Screening crystals that contain calcium for a crystal with a given mean nearest-neighbour distance

Among 10 crystals that contain calcium, we look for one with a mean nearest-neighbour distance of 3.2922 Å, to within 0.0400 Å. Calculations use PBE in CP2K, one candidate per run.

The mean atomic mass of each candidate is already known and listed below:

| candidate | structure | mean atomic mass (u) |
|---|---|---|
| Ca2TaBiO6 | I4/m | 57 |
| BaCaO2 | P-6m2 | 52 |
| Ca2Al7GaO14 | P1 | 23 |
| Ca2SbPO6 | Fm-3m | 33 |
| CaSnSeO2 | Amm2 | 54 |
| CaHgPbSe3 | P-6 | 114 |
| Ca3PbO4 | C2/m | 49 |
| BaCa2P2 | Cmc2_1 | 56 |
| CaLiSn2 | F-43m | 71 |
| CaSnO2 | R3m | 48 |

For crystals that contain calcium, earlier results show that the mean nearest-neighbour distance is mostly larger where the mean atomic mass is higher. We let this guide the search.

We start with Ca2SbPO6. Its mean nearest-neighbour distance comes out as 1.9997 Å. That's too low, so next is a crystal with a higher mean atomic mass: CaLiSn2, at 71 u. It gives 3.2698 Å. This crystal meets the target, and the search ends after two runs.